For InHgPSe (R3m), the thickness of a film with (11-20) faces that gives an electron affinity of 4.30 eV within 0.02 eV is determined with HSE06, using the unnamed code. Only the settings 6.3, 8.4, 10.5 and 12.6 Å are available for runs.

The initial calculation is performed at 8.4 Å and yields 4.16 eV. A second run at 10.5 Å is needed, because the first value is too low and one run gives no direction. It yields 4.31 eV. With this, 4.30 eV is reached within the tolerance, and no further setting is tried.